# Searching among bismuth-doped crystals for a given substitution energy

Among 11 bismuth-doped crystals, the aim is to find one whose substitution energy is 3.771 eV, within 0.300 eV. Each candidate is calculated in turn with PBEsol using VASP. The table below lists the distance to the site's neighbours of every candidate, taken from earlier calculations.

| candidate | crystal structure | defect | mean distance to neighbours (Å) |
|---|---|---|---|
| ZrC | rock salt | Bi-doped, cell of 32 atoms | 2.45 |
| GaAs | zinc blende | Bi-doped, cell of 32 atoms | 2.65 |
| Ga3SbAsP | P3m1 | Bi-doped, cell of 24 atoms | 2.64 |
| PtTeSe | Cm | Bi-doped, cell of 27 atoms | 2.75 |
| ZrHfGe2O8 | I-4 | Bi-doped, cell of 24 atoms | 2.10 |
| La3Si2 | P4/mbm | Bi-doped, cell of 30 atoms | 2.80 |
| NbP2O7 | Pa-3 | Bi-doped, cell of 40 atoms | 2.33 |
| Si3GeSn | Cm | Bi-doped, cell of 30 atoms | 2.69 |
| ZrHfO4 | Cmmm | Bi-doped, cell of 24 atoms | 2.21 |
| Cd5TeSe4 | Imm2 | Bi-doped, cell of 30 atoms | 2.89 |
| Zn6Be2TeSeS6 | Pm | Bi-doped, cell of 32 atoms | 2.57 |

Among bismuth-doped crystals, a larger distance to the site's neighbours has mostly gone with a lower substitution energy in earlier results, and the search uses this as a guide. The search starts with Bi-doped NbP2O7, whose substitution energy comes out as 1.568 eV. To bring the value up, a crystal with a smaller distance to the site's neighbours is chosen: Bi-doped ZrHfGe2O8, at 2.10 Å. It gives 3.704 eV. This is the crystal the search was looking for, found after two runs.